The question: which of 10 crystals of four elements has an effective hole mass of 0.358 mₑ, within 0.020 mₑ? The effective hole mass is calculated with r2SCAN in VASP, for one candidate at a time.

From earlier calculations we have the band gap of all candidates. The table lists them.

```json
[
  {"candidate": "LuAlGa2O6", "structure": "R3", "band gap (eV)": 3.894},
  {"candidate": "MgCd2Se2S", "structure": "P2_1", "band gap (eV)": 1.989},
  {"candidate": "Mg3Zn3Se4S2", "structure": "P-4m2", "band gap (eV)": 2.561},
  {"candidate": "Cs2Sn2BrCl5", "structure": "I4/mmm", "band gap (eV)": 0.829},
  {"candidate": "AlGa3As3P", "structure": "Amm2", "band gap (eV)": 1.383},
  {"candidate": "MgZn4Hg3S8", "structure": "R3m", "band gap (eV)": 1.250},
  {"candidate": "Zn2HgSe2S", "structure": "Imm2", "band gap (eV)": 0.848},
  {"candidate": "KMg4As2P", "structure": "P4/mmm", "band gap (eV)": 1.541},
  {"candidate": "AlInCu2S4", "structure": "P-3m1", "band gap (eV)": 1.460},
  {"candidate": "MgZnCd2S4", "structure": "R3m", "band gap (eV)": 2.075}
]
```

We use a rule from earlier results for crystals of four elements. A larger band gap usually comes with a larger effective hole mass. This guides the choice.

We begin with Mg3Zn3Se4S2. It gives 0.525 mₑ. This is above the target. Next comes MgZnCd2S4, whose band gap is smaller: 2.075 eV. It gives 0.469 mₑ. The last two results, joined by a straight line, point to a band gap of roughly 1.112 eV. Next: MgZn4Hg3S8 (1.250 eV), result 0.363 mₑ. So this crystal is the one sought. We stop here.